The question was at which pressure the band gap of YInN2 (R-3m) would reach 1.55 eV, within 0.01 eV, and we answered it with PBE calculations in CP2K. Only the settings 0, 1.5, 3 and 4.5 GPa are admissible for the calculations.

Our first try was at 0 GPa, which came out at 1.40 eV. That first run, at the outermost setting, gave a value that was too low. Nothing lay past it, so we went the other way to 3 GPa, and the result was 1.53 eV. The direction was right, but we had not gone far enough. We continued to 4.5 GPa, which came out at 1.59 eV. In the end no setting worked. The target of 1.55 eV lay between the results for 3 GPa and 4.5 GPa, which were neighbours, but neither result fell within the tolerance. The closer one was 3 GPa, with 1.53 eV. A straight line between the two results reached the target at about 3.5 GPa.

The runs we described are gathered here in the order in which we carried them out.

```
pressure (GPa)  band gap (eV)
0                        1.40
3                        1.53
4.5                      1.59
```